Identifying, among crystals of two elements, a crystal with a given minimum direct gap

Which of 13 crystals of two elements comes to a minimum direct gap of 5.668 eV, within 0.200 eV, was determined through successive PBE calculations in GPAW 26.7.0, one candidate per run.

The table below lists the candidates together with their formation energy, taken from earlier calculations.

| candidate | formation energy (eV/atom) |
|---|---|
| CaS (rock salt) | -2.165 |
| SiO2 (R32) | -2.671 |
| Sn3N4 (I-43d) | 0.356 |
| KI (CsCl type) | -1.542 |
| SiGe (Pnma) | 0.035 |
| Li3As (P6_3/mmc) | -0.716 |
| Si11C (C2) | 0.081 |
| Ge2O3 (P2_1/c) | -1.326 |
| SiO2 (Cm) | -2.683 |
| CuI (Cmcm) | 0.021 |
| GaF3 (R-3c) | -2.573 |
| SiSe2 (I-42d) | -0.420 |
| MgSe (rock salt) | -1.242 |

For crystals of two elements, earlier calculations indicate that the minimum direct gap is mostly smaller where the formation energy is higher. The search made use of this. Starting with Sn3N4, the calculation gives a minimum direct gap of 0.242 eV. This is too low, so a crystal with a lower formation energy is taken next: SiO2 (Cm), with a formation energy of -2.683 eV/atom. It gives 5.544 eV. Its result meets the target of 5.668 eV within the tolerance, which identifies it as the crystal sought.